We want the thickness of a film with (001) faces at which the surface energy of TiPtSi (Pnma) reaches 2.35 J/m², within 0.01 J/m², and we find it with PBE calculations in SIESTA 5.4.2. We can only run calculations at 3.7, 7.4, 11.1 and 14.8 Å, so those are the settings we have to work with.

At 3.7 Å, our first calculation gives 2.20 J/m². Starting at an end of the range, we get a value that is too low. That leaves one direction to search in. 11.1 Å comes next and gives 2.38 J/m². We now have the target between 3.7 Å and 11.1 Å, so the next run is at 7.4 Å. It gives 2.35 J/m². That is within the tolerance, so we stop here after three runs.

Here are all the runs we just went through, in the order we made them.

| thickness (Å) | surface energy (J/m²) |
|---|---|
| 3.7 | 2.20 |
| 11.1 | 2.38 |
| 7.4 | 2.35 |